### Search of crystals that contain niobium for a target shear modulus

The search covers 13 crystals that contain niobium. Target: a shear modulus of 31.1 GPa, tolerance 6.0 GPa. Each candidate is calculated separately with PET-MAD-S 1.6 in UPET. Known volumes per atom of the candidates, from earlier calculations, are as follows.

```
candidate          volume per atom (Å³)
Nb6AlSiC4 (P-6m2)                 13.30
HfTa2NbC4 (Cm)                    11.42
Hf3Nb5C5N3 (Amm2)                 11.50
HfNbC2 (P4/mmm)                   11.75
Ta5Nb (P2/m)                      18.18
NbCu2Ir (P4/mmm)                  14.08
Ba4ScNbSe8 (C2/m)                 30.59
NbW2Mo (Pm)                       16.37
TaNbW2As8 (Cm)                    17.71
NbMo3 (P4/mmm)                    16.22
Zr3Nb2C5 (I4/mmm)                 12.26
TaNb4C2N3 (Pm)                    11.14
HfNb2N3 (C2/m)                    11.07
```

Among crystals that contain niobium, volume per atom and shear modulus mostly move in opposite directions in earlier results: a larger volume per atom goes with a lower shear modulus. The search uses this.

Starting with TaNb4C2N3, the calculated shear modulus is 180.7 GPa.

Since the value exceeds the target, Ba4ScNbSe8 is chosen next for its larger volume per atom of 30.59 Å³. Result: 24.4 GPa.

To raise the value, a crystal with a smaller volume per atom is taken: Ta5Nb, at 18.18 Å³. Its result is 30.7 GPa.

This crystal is the one sought. The search is complete.